# Selection of a crystal from crystals of three elements by its density

Among 11 crystals of three elements, one with a density of 4.9 g/cm³ is sought. The tolerance is 0.2 g/cm³. Calculations use PET-OMAD-S in UPET 0.3.1 and cover one candidate per run.

Known mean atomic masses of the candidates:

| candidate | structure | mean atomic mass (u) |
|---|---|---|
| ScInO3 | P6_3/mmc | 41.6 |
| Si3Ge2Sn3 | R3m | 73.2 |
| InAgSn | P3m1 | 113.8 |
| Cd3SbP | Pmm2 | 98.0 |
| CsBC7 | Amm2 | 25.3 |
| CsMgCl3 | P6_3/mmc | 52.7 |
| Ta3WSe8 | Cmmm | 113.2 |
| Ti4Si3Ge | P2/m | 43.5 |
| Nb3Mo3C4 | P4mm | 61.5 |
| Al4AsP3 | P-43m | 34.5 |
| MgTiO3 | P4mm | 24.0 |

For crystals of three elements, earlier results link the mean atomic mass to the density. A higher mean atomic mass mostly means a higher density. Candidates are chosen accordingly. Al4AsP3 is calculated first. It gives 2.7 g/cm³. The result falls short. The search moves to a higher mean atomic mass. The candidate is Nb3Mo3C4, at 61.5 u. The result is 8.5 g/cm³. The target should lie near a mean atomic mass of 44.7 u, by a straight line through the last two results. Ti4Si3Ge has 43.5 u, the nearest value left. The calculation gives 5.0 g/cm³. The condition is fulfilled by this crystal. No further candidates are examined.